Picking one of the crystals of space group Fm-3m by its volume per atom

Among 9 crystals of space group Fm-3m, we look for a volume per atom of 25.16 Å³. Anything within 0.60 Å³ will do. The volume per atom comes from r2SCAN calculations in the unnamed plane-wave code, done for one candidate after another.

The mean atomic mass needs no new calculation. Here are the known values for all candidates.

```
candidate  mean atomic mass (u)
Sn3Se                     108.8
BiN3                       62.8
CoSn3                     103.8
Ni3Si                      51.0
WB3                        54.1
AlCu3                      54.4
Mg2Sn                      55.8
Ta3Si                     142.7
Al2Cu                      39.2
```

Among crystals of space group Fm-3m, a higher mean atomic mass mostly goes with a larger volume per atom. This guides our choice. The first candidate is AlCu3. Its volume per atom comes out at 12.08 Å³. To bring the value up, the next candidate has a higher mean atomic mass: Sn3Se (108.8 u). The result is 25.45 Å³. We have found the crystal we were looking for. The search is over.